The question here is which biaxial strain in the (001) plane brings the band gap of P3N5 (Imm2) to 2.54 eV within 0.01 eV, and we address it with LDA in VASP 6.6.1. Runs were possible at -3.6, -2.4, -1.2 and 0 % and at no other settings, which limits the question to these points.

The search opens with a run at 0 %, which gives 2.56 eV. With the first run at a limit of the range and its value too high, the search could move in one direction only. It turned next to −1.2 %, and the result was 2.54 eV. That is close enough to the target of 2.54 eV, and the search is complete after two runs.